What biaxial strain in the (11-20) plane gives MoSe2 (P6_3/mmc) the band gap we want?

We want the biaxial strain in the (11-20) plane at which MoSe2 (P6_3/mmc) has a band gap of 1.41 eV, to within 0.02 eV, and we find it with evGW0@r2SCAN calculations in VASP 6.6.1. The crystal structures were relaxed beforehand with HSE06+D3, a different method from the one used for these values. Results can be obtained for -3, -1.5, 0, +1.5 and +3 % and nothing in between.

The first run, at 0 %, gives 1.33 eV. It is too low so far, but one run alone cannot tell us which way to move. A second run at -3 % gives 1.15 eV.

The last two runs, joined by a straight line, reach the target at roughly +1.3 %. So the next run is at +1.5 %, the nearest setting available, giving 1.41 eV. With this result inside the tolerance, the search is complete after three runs.